We look for the biaxial strain in the (010) plane at which WPb3BrClO5 (Cmcm) has a volume per atom of 19.056 Å³. A deviation of up to 0.020 Å³ is accepted. The calculations use r2SCAN in the unnamed plane-wave code. Runs can be carried out at -3, -2, -1 and 0 % and at no other settings.

At −1 %, the first run gives 18.989 Å³. At this point the value is too low. The relevant fact is that stretching a crystal usually gives it more volume. This points to 0 % as the next setting. The run gives 19.107 Å³. The settings −1 % and 0 % are neighbours. The target of 19.056 Å³ lies between their results. Neither result is within the tolerance. The closer one comes from 0 %, with 19.107 Å³. A straight line between the two results reaches the target at about −0.4 %.